### Reaching a wanted mean nearest-neighbour distance in Ba2CaTeO6 (Fm-3m): a scan of the pressure

Calculations with PBEsol in the unnamed code are used to find the pressure at which Ba2CaTeO6 (Fm-3m) has a mean nearest-neighbour distance of 2.1454 Å, to within 0.0020 Å. At settings other than 0, 3, 6 and 12 GPa, no runs could be done.

Starting at 0 GPa gives a value of 2.1722 Å. Up to this point the value was too high. It is known that pressure usually brings the atoms closer together, so the search moved to 3 GPa and obtained 2.1585 Å. A straight line through the last two runs reaches the target at about 5.9 GPa. The nearest available setting is 6 GPa, which gives 2.1461 Å. This meets the target within the tolerance, which ended the search.